Here the target is a maximum zone-centre phonon frequency without LO shift of 348.1 cm⁻¹, within 10.0 cm⁻¹. There are 8 crystals that contain silicon to choose from. We work through them one at a time with MACE-MPA-0 in MACE 0.3.16. The mean atomic mass is already known for every candidate. It is listed below.

| candidate | mean atomic mass (u) |
|---|---|
| SiGe5N8 (I-4) | 35.95 |
| Co5Si3Ge2 (P4/mmm) | 52.42 |
| ZnAg2SiSe2S2 (C2) | 66.41 |
| Zr2SiN3 (P-3m1) | 42.09 |
| Co2PdRuSi8 (Pmmm) | 45.84 |
| NbRuSi (half-Heusler) | 74.02 |
| Si8SnC (R3m) | 35.54 |
| NiPtRuSi6 (P3m1) | 58.15 |

We use a rule from earlier results for crystals that contain silicon. A higher mean atomic mass usually comes with a lower maximum zone-centre phonon frequency without LO shift. This guides the choice. First up is Zr2SiN3, with a result of 571.9 cm⁻¹. The result is above the target. We move to ZnAg2SiSe2S2, with a higher mean atomic mass of 66.41 u. Its result is 448.5 cm⁻¹. A higher mean atomic mass should bring the value down. So we try NbRuSi, at 74.02 u. The result is 270.9 cm⁻¹. No match, then. The mean atomic mass of the wanted crystal ought to lie between 66.41 u and 74.02 u. That follows from the results and from the rule that guided the search. Yet none of the remaining candidates has a mean atomic mass in that range. The best result was for NbRuSi: 270.9 cm⁻¹.